# Finding a crystal with the wanted minimum direct gap among crystals of space group R3 that contain oxygen

I was looking for one among 11 crystals of space group R3 that contain oxygen with a minimum direct gap of 4.48 eV, to within 0.20 eV. Each candidate was calculated in turn in VASP using r2SCAN. I used structures that had been relaxed beforehand with PBEsol. The table below gives the known mean atomic mass of each candidate.

| candidate | mean atomic mass (u) |
|---|---|
| InCo3O6 | 39 |
| ZnPbBi2O6 | 79 |
| LiSn2BiO6 | 55 |
| TaNbAg2O6 | 59 |
| LuAlGa2O6 | 44 |
| Li2HfMoO6 | 38 |
| LuAl3O6 | 35 |
| Y3AlO6 | 39 |
| Mg2GeSnO6 | 34 |
| Li7SbO6 | 19 |
| KLiBi2O6 | 56 |

For crystals of space group R3 that contain oxygen, a higher mean atomic mass had mostly gone with a smaller minimum direct gap in earlier results. I chose candidates with that in mind.

1. I started with ZnPbBi2O6, which gave 2.24 eV.
2. The result was below the target, so the next candidate needed a lower mean atomic mass. I chose TaNbAg2O6 (59 u), which gave 2.04 eV.
3. The step to TaNbAg2O6 led away from the target, against expectation, so the mean atomic mass did not tell the whole story. The search continued. Since the value was too low, I went for Li2HfMoO6, with a lower mean atomic mass of 38 u. It came out at 3.54 eV.
4. Joining the last two results with a straight line gave about 25 u for the mean atomic mass needed. I picked Li7SbO6 (19 u), the nearest one left, and got 4.49 eV.

With this crystal inside the tolerance, the search was complete after four runs.